How a crystal with a target minimum direct gap is picked out from crystals of space group Pm

The question is which of 9 crystals of space group Pm has a minimum direct gap of 1.0 eV, within 0.1 eV. It is answered by calculating the minimum direct gap of the candidates one by one, with PBE in Quantum ESPRESSO. The formation energy of each candidate is known from earlier calculations and is listed in the following table.

\begin{tabular}{lr}
\hline
candidate & formation energy (eV/atom) \\
\hline
Zr3Si3N8 & -1.099 \\
LaYSc2O6 & -3.408 \\
BaCa7Zn4S12 & -1.615 \\
Zn7HgSe4S4 & -0.664 \\
MgZnGe2O4 & -1.504 \\
AlGa3In2N6 & -0.352 \\
ZrHfTi2S8 & -1.341 \\
La2Y2N3F3 & -2.450 \\
Sc4Ga3BN8 & -0.966 \\
\hline
\end{tabular}

The choice of candidates can be guided by earlier results for crystals of space group Pm. In those, the minimum direct gap was mostly smaller when the formation energy was higher.

A value of 2.3 eV is obtained for Sc4Ga3BN8, the first candidate.

A higher formation energy should bring the value down, so AlGa3In2N6 is chosen, with -0.352 eV/atom. Its result is 0.6 eV.

A linear estimate from the last two results gives a formation energy of about -0.496 eV/atom for the target. Among those left, Zn7HgSe4S4 is nearest with -0.664 eV/atom. It gives 1.0 eV.

The target, 1.0 eV, is met within the tolerance, so the search ends with this crystal after three runs.